Pressure and the volume per atom of ZnCdSn2O4 (P4mm)

The pressure required for ZnCdSn2O4 (P4mm) to have a volume per atom of 14.96 Å³, within a tolerance of 0.10 Å³, is found through a series of PBE+D3(BJ) calculations in VASP. Calculations are available only at the settings 0, 1.5, 3 and 6 GPa.

The search begins at 0 GPa, where the result is 16.18 Å³. Physical reasoning fixes the next step. The present value is too high, and pressure lowers the volume per atom, so the search continues with 3 GPa, giving 14.97 Å³. The setting 3 GPa satisfies the target, giving 14.97 Å³. In total, two runs were made.